## Which biaxial strain in the (100) plane gives LaNiBN (P4/nmm) the wanted volume per atom

Target: a volume per atom of 13.129 Å³ ± 0.030 Å³ for LaNiBN (P4/nmm), by adjusting the biaxial strain in the (100) plane. Calculations: PBE, GPAW 26.7.0. The calculations can be run at -1.5, 0, +1.5 and +3 % and at no other settings.

Starting at +3 %, the result is 13.471 Å³. The value so far is too high. Since stretching a crystal usually gives it more volume, the next setting is +1.5 %, which gives 13.301 Å³. The last two runs, joined by a straight line, point to about 0.0 %. The closest setting we can use is 0 %, giving 13.111 Å³. The result lies within the tolerance, and the search ends after three runs.